We look for a crystal with a Fermi velocity of 3.78 ×10⁵ m/s, within 0.20 ×10⁵ m/s, among 11 crystals that contain molybdenum, calculating one candidate after another with RPBE in PySCF 2.15.1. The crystal structures had already been relaxed with PBEsol before these calculations were made.

What we do know beforehand is the mean atomic mass of every candidate, as follows.

| candidate | structure | mean atomic mass (u) |
|---|---|---|
| RuMoN2 | P4/mmm | 56.26 |
| WMo | Cmmm | 139.90 |
| VMoN2 | P4/mmm | 43.73 |
| TaNbMo2 | Cmm2 | 116.44 |
| MoAs2 | I4/mmm | 81.93 |
| ZrMoN2 | P4/mmm | 53.80 |
| GaMoAs | I4mm | 80.20 |
| TaMo2 | Fmmm | 124.28 |
| TaW2Mo | P2/m | 161.15 |
| TiMoN2 | P4/mmm | 42.96 |
| TaWMo2 | Cmm2 | 139.17 |

Previous results for crystals that contain molybdenum suggest a useful rule: where the mean atomic mass is higher, the Fermi velocity is mostly higher too. The search makes use of this.

For RuMoN2, the first crystal calculated, the Fermi velocity is 3.23 ×10⁵ m/s.

The last result is too low. Going to a higher mean atomic mass means GaMoAs, with 80.20 u, and its result is 3.58 ×10⁵ m/s.

This is the crystal being sought, so the search ends here.